Goal: the biaxial strain in the (0001) plane at which AlInAsP (P3m1) has a mean nearest-neighbour distance of 2.435 Å, within 0.001 Å. Calculations with GFN1-xTB in tblite. The settings are limited to -2.4, -1.6, -0.8 and 0 %.

The first setting, −1.6 %, gives 2.428 Å. So far the value is too low. It is known that stretching a crystal usually moves its atoms apart, so the next run uses −0.8 % and gives 2.436 Å. That meets the target of 2.435 Å within tolerance after two runs. Search complete.